## Which of the crystals of space group P2 has the wanted band gap

This entry searches 15 crystals of space group P2 for one with a band gap of 2.4 eV, allowing 0.2 eV. I calculate candidates in turn with GLLB-SC, using GPAW. Before these calculations, all structures were relaxed with PBEsol. The following table gives the known mean atomic mass for every candidate.

```
candidate  mean atomic mass (u)
Zn2TeSe                      84
Ge3SnO8                      39
ZnPb5SeS5                   112
SiSn3O8                      43
Zr2HfTiO8                    45
WGePbO6                      62
SnSiO4                       35
GeSn3O8                      46
YScNb2O8                     37
HfSiSnO6                     47
ZnCd5SeS5                    72
Hg2TeSe                     152
ScTa2AlO8                    47
YScTa2O8                     52
ZrHfTi2O8                    41
```

The choice is guided by earlier results for crystals of space group P2. In these, crystals with a higher mean atomic mass mostly have a smaller band gap.

I start with GeSn3O8, which gives 3.4 eV. That is too high, so the next candidate should have a higher mean atomic mass: WGePbO6, with 62 u. It gives 5.1 eV. The result for WGePbO6 goes against the guide, so mean atomic mass cannot be the only factor. The search continues from here. Since the value is too high, a higher mean atomic mass is needed. ZnPb5SeS5 has 112 u and gives 1.6 eV. The value falls short, so I move to Zn2TeSe, where the mean atomic mass is lower (84 u). It gives 1.0 eV. Against the tendency, Zn2TeSe moved the value away from the target. Mean atomic mass is clearly not all that counts. I continue. Since the value is too low, a lower mean atomic mass is needed. ZnCd5SeS5 has 72 u and gives 2.3 eV. The target is met by ZnCd5SeS5, with 2.3 eV, after five runs in all.